At which thickness of a film with (110) faces does the work function of TiAlCoRu (F-43m) come to 4.485 eV, within 0.005 eV? This is determined by calculations with r2SCAN in the unnamed code. Calculations are restricted to the settings 4.2, 6.3, 8.3 and 10.4 Å.

Run 1 at 4.2 Å: 4.586 eV. With 8.3 Å, the next run gives 4.500 eV. This follows from the first run, which used the outermost setting and returned a value that was too high, so only one side of the range was left to search. Correct direction, insufficient step. Continuing to 10.4 Å gives 4.486 eV. This agrees with the target within tolerance, which ends the search.

The following table records each of the runs above in the sequence in which they were made.

| thickness (Å) | work function (eV) |
|---|---|
| 4.2 | 4.586 |
| 8.3 | 4.500 |
| 10.4 | 4.486 |